This section determines the strain along [010] under uniaxial stress at which the volume per atom of Si2GeSnO8 (Imm2) reaches 9.353 Å³, within 0.006 Å³. The answer is obtained from r2SCAN calculations in GPAW. The available runs are restricted to the settings 0, +0.5, +1 and +1.5 %.

Starting at 0 %, the calculation returns 9.275 Å³. The last value was too low. Because stretching a crystal usually gives it more volume, the search continued at +1 %, where the value is 9.351 Å³. With this result the target of 9.353 Å³ is met within the tolerance, and the search ends.